Which of 11 crystals that contain beryllium has a Debye temperature of 382.79 K, within 40.00 K? The Debye temperature is calculated for one candidate at a time with LDA in Quantum ESPRESSO 7.5. The volume per atom of each candidate is known from earlier calculations and is listed below.

| candidate | structure | volume per atom (Å³) |
|---|---|---|
| MgBe2N2 | P-3m1 | 7.3 |
| BeTe | zinc blende | 21.5 |
| BeH2 | rutile | 5.4 |
| Be2TeSe | I-42d | 18.8 |
| BeHgS2 | R3m | 18.7 |
| BeCd2Te2Se | P3m1 | 27.5 |
| BeSe | zinc blende | 16.4 |
| MgBe2P2 | P-3m1 | 13.7 |
| Be2TeS | P-4m2 | 17.4 |
| MgBe2As2 | P-3m1 | 15.3 |
| Be2TeSe | P-4m2 | 18.9 |

Earlier results for crystals that contain beryllium show that those with a larger volume per atom mostly have a lower Debye temperature. This guides the choice of candidate.

The search begins with BeH2, which gives 1482.32 K.

The value lies above the target, so Be2TeSe (P-4m2), whose volume per atom of 18.9 Å³ is larger, is calculated next, giving 390.04 K.

After two runs, Be2TeSe (P-4m2) gives 390.04 K, which is within tolerance.